Among 12 crystals that contain cadmium, one with an elastic constant C12 of 82.4 GPa within 2.0 GPa is searched for. Each candidate is calculated in turn with MACE-MPA-0 using MACE. From previous calculations, the formation energy is available for each candidate. These values are given below.

```
candidate    structure  formation energy (eV/atom)
ZnCdGePbO6          R3                     -1.3603
Zn2Cd2SO3       P4/mmm                     -0.9794
CdCu2SiO4        P-3m1                     -1.0351
Mg3Zn3Cd2O8       P3m1                     -1.8833
Zn2Cd2HgS5         R3m                     -0.5785
MgCd2SeS2         P3m1                     -0.8597
CaCdHg6S8        P-42m                     -0.4111
CaZnCdS3          P3m1                     -1.0532
Zn2CdCu2O5         R3m                     -1.0132
BaCd2SbP          P3m1                     -0.5418
Zn4CdTeS4          R3m                     -0.6675
Zn2Cd4Se5S        P3m1                     -0.6501
```

Earlier results for crystals that contain cadmium show that those with a higher formation energy mostly have a lower elastic constant C12. This is used to guide the choice of candidates. The first candidate is Zn2Cd2SO3, with an elastic constant C12 of 71.2 GPa. This is too low, so a crystal with a lower formation energy is taken next: CaZnCdS3, with -1.0532 eV/atom. It gives 36.0 GPa. The result for CaZnCdS3 moved away from the target, against the rule of thumb, so the formation energy is not all that counts. The search is continued. Since the value is too low, Mg3Zn3Cd2O8 is calculated next for its lower formation energy of -1.8833 eV/atom. The result is 81.2 GPa. With three runs made in total, this crystal is identified as the one sought.